### Tuning the maximum atomic spin moment of VMnSbAs (P3m1) by pressure

For VMnSbAs (P3m1), the pressure is sought at which the maximum atomic spin moment equals 2.492 μB to within 0.010 μB. The calculations employ PBEsol and were run in FLEUR. It should be noted that results can be obtained only at 0, 2, 4 and 6 GPa.

The initial run was made at 0 GPa and produced 2.678 μB. The first run used the setting at one end of the range, and its value came out too high. That leaves only the settings on one side, so 2 GPa is tried next. It gives 2.587 μB.

A linear estimate from the last two results places the target at about 4.1 GPa. The run was made at 4 GPa, the closest setting available, and yielded 2.499 μB. The tolerance is met, and the search is accordingly closed.